I looked for a crystal among 14 crystals of space group C2 that contain selenium with a band gap of 1.06 eV within 0.07 eV, calculating one candidate at a time with HSE06@PBE in GPAW 26.7.0. Before these calculations, the structures were relaxed with PBE, a different method. The table gives the known mean atomic mass of each candidate.

```
candidate	mean atomic mass (u)
Ge2Se3S	69
AlInHgSe2O2	76
Ge4Se5S3	65
MgHg3Ge2Se8	100
K2Hg3Ge2Se8	97
Te2Se	111
In2CdTe2Se2	108
MgHg3Sn2Se8	107
Te5Se	119
Si2SnSe6	72
TeSe2	95
GaAuGeTe2Se2	107
AlInHgSe2S2	81
ZnHg2Se3	117
```

Earlier results for crystals of space group C2 that contain selenium show that those with a higher mean atomic mass mostly have a smaller band gap. I used this to choose the candidates. The search begins with Te5Se, whose band gap is 0.66 eV. That is too low, so the next candidate has a lower mean atomic mass: MgHg3Sn2Se8, at 107 u. It gives 1.10 eV. So this crystal is the one that was wanted, and no further candidates need to be checked.